Question: at what pressure does the elastic constant C11 of CdTe (zinc blende) reach 76.12 GPa, within 1.00 GPa? I answered this with PBEsol calculations in Quantum ESPRESSO 7.5. Only 0, 1.5, 3 and 6 GPa can be run, and nothing in between.

The initial calculation at 0 GPa gives 52.73 GPa.

Too low at the extreme setting means the remaining settings are all on one side. The next run uses 3 GPa and returns 64.86 GPa.

The last two runs, joined by a straight line, reach the target at roughly 5.8 GPa. At 6 GPa, the nearest possible setting, the result is 76.10 GPa.

That is close enough to 76.12 GPa to be within the tolerance, so no further runs are needed.

For reference, here are the runs in the sequence they were done.

| pressure (GPa) | C11 (GPa) |
|---|---|
| 0 | 52.73 |
| 3 | 64.86 |
| 6 | 76.10 |